Biaxial strain in the (001) plane as a handle on the density of Si11Sn (Cm)

At which biaxial strain in the (001) plane does the density of Si11Sn (Cm) come to 2.756 g/cm³, within 0.008 g/cm³? Calculations with PBEsol in VASP answer this. Runs can only be set up at the following settings: -1.5, 0, +1.5 and +3 %.

The first run, at +3 %, gives 2.709 g/cm³. So far the result is too low, and it is known that stretching a crystal usually lowers its density. The search therefore continues with 0 % and obtains 2.806 g/cm³.

The last two runs, joined by a straight line, point to about +1.5 %. At +1.5 %, the nearest setting available, the result is 2.755 g/cm³. The target of 2.756 g/cm³ is now met within the tolerance, and the search is complete.